## Maximum zone-centre vibration frequency of Sn2SeS3 (C2) as a function of share of Sn replaced by Ge, and where it meets the target

The task was to find, by calculation with r2SCAN in the unnamed plane-wave code, the share of Sn replaced by Ge at which Sn2SeS3 (C2) has a maximum zone-centre vibration frequency of 401.61 cm⁻¹ within 1.00 cm⁻¹. Keep in mind that we can run it at 0, 25, 50, 75 and 100 %, and at no other setting.

The first setting tried was 0 %, and it gave 366.24 cm⁻¹. Next comes 25 %, with a result of 388.74 cm⁻¹. The reason for this choice is that the first run, at an end of the available settings, gave a value that was too low, which leaves only one side open.

A straight line through the last two runs reaches the target at about 39 %. The nearest setting available is 50 %, which gave 398.44 cm⁻¹. Since the last step helped but didn't go far enough, I continued to 75 %. The result was 401.28 cm⁻¹. This result is close enough to 401.61 cm⁻¹, so no further runs are needed. The search took four runs in total.

Here are all the runs described above, in the order I made them.

| share replaced (%) | max. vibration at Γ (cm⁻¹) |
|---|---|
| 0 | 366.24 |
| 25 | 388.74 |
| 50 | 398.44 |
| 75 | 401.28 |